### Which strain along [0001] under uniaxial stress gives AlBP2 (R3m) the wanted band gap

At which strain along [0001] under uniaxial stress does the band gap of AlBP2 (R3m) reach 0.417 eV, within 0.010 eV? We answer this with PBEsol calculations in Quantum ESPRESSO 7.5. The search is limited to the settings -0.8, 0, +0.8 and +1.6 %.

At +0.8 %, the first calculation yields 0.288 eV. The value lies below the target. A single run gives no direction, so we try −0.8 % next and obtain 0.416 eV. The target of 0.417 eV is met within the tolerance, so no further run is needed.